This entry searches for the pressure at which CaO (rock salt) has a volume per atom of 13.07 Å³, within 0.06 Å³. All runs use r2SCAN in VASP 6.6.1. Runs are available only at 0, 4, 8 and 12 GPa.

First run: 0 GPa, giving 13.90 Å³. The value is too high, and pressure lowers the volume per atom. So 4 GPa comes next. It gives 13.47 Å³. A straight line through the two latest runs meets the target at about 7.7 GPa. At 8 GPa, the nearest setting, the run gives 13.09 Å³. That is close enough to 13.07 Å³. Search done after three runs.

The runs above are collected in the following table, oldest first.

```
pressure (GPa)  volume per atom (Å³)
0                              13.90
4                              13.47
8                              13.09
```